I have 12 crystals that contain tungsten to choose from and want one with a mean nearest-neighbour distance of 2.76 Å, within 0.03 Å. The mean nearest-neighbour distance is calculated with r2SCAN in the unnamed code, candidate by candidate. The table below gives the mean atomic mass of each candidate, which is known in advance.

```
candidate,mean atomic mass (u)
Li2HfWO6 (P4/m),47
AlIrWMo (Pmmm),125
Pd3Rh5W (Imm2),113
GaWS4 (C2/m),64
Ta2RuW (P4/mmm),162
W3MoO12 (Im-3m),52
Ti3Al8W (Amm2),45
HfWO4 (Pmn2_1),71
TiWO4 (P-42_1m),49
Co3Ru3WMo (Pm),95
AlWC2 (P3m1),59
Nb5V4W (P4/mmm),85
```

Among crystals that contain tungsten, a higher mean atomic mass mostly goes with a larger mean nearest-neighbour distance, as earlier results show. This tells me which candidate to try. First I calculate AlWC2, which gives 1.97 Å. The value falls short of the target, so I move to AlIrWMo, whose mean atomic mass of 125 u is higher. The calculation gives 2.63 Å. The result lies below the target. Next I take Ta2RuW, with a higher mean atomic mass of 162 u, and obtain 2.76 Å. That matches the target of 2.76 Å, and I stop after three runs.